### A target effective electron mass among crystals that contain oxygen

The aim is to find which of 13 crystals that contain oxygen has an effective electron mass of 0.958 mₑ to within 0.020 mₑ. Candidates are taken one at a time and calculated with LDA in VASP.

For each candidate, the band gap from earlier calculations is listed here.

```json
[
  {"candidate": "MgZnGe2O6", "structure": "R3", "band gap (eV)": 3.2},
  {"candidate": "InAsO4", "structure": "Cmcm", "band gap (eV)": 1.6},
  {"candidate": "Mg2ZrSnO6", "structure": "P4/mmm", "band gap (eV)": 0.9},
  {"candidate": "SiGeO4", "structure": "P2_1", "band gap (eV)": 4.2},
  {"candidate": "WTeO6", "structure": "P4mm", "band gap (eV)": 0.7},
  {"candidate": "SiGeSn2O8", "structure": "Cmm2", "band gap (eV)": 1.7},
  {"candidate": "LaYO3", "structure": "P3m1", "band gap (eV)": 4.0},
  {"candidate": "Ca4P2O", "structure": "I4/mmm", "band gap (eV)": 1.0},
  {"candidate": "KLaTi2O6", "structure": "Pmm2", "band gap (eV)": 1.8},
  {"candidate": "Ca2ZrPbO6", "structure": "P4/mmm", "band gap (eV)": 2.3},
  {"candidate": "YTaGe2O6", "structure": "Fm-3m", "band gap (eV)": 1.3},
  {"candidate": "Li4Si3GeO10", "structure": "P1", "band gap (eV)": 4.6},
  {"candidate": "NbAlO4", "structure": "Cmmm", "band gap (eV)": 1.4}
]
```

Earlier results suggest a useful rule for crystals that contain oxygen: those with a larger band gap mostly have a larger effective electron mass. The search followed this rule.

The first candidate is KLaTi2O6, and its effective electron mass comes out as 0.579 mₑ. The last result falls short, so we go to LaYO3, where the band gap is larger (4.0 eV). The calculation gives 0.964 mₑ. This crystal is the one the search was after. Finding it took two runs in total.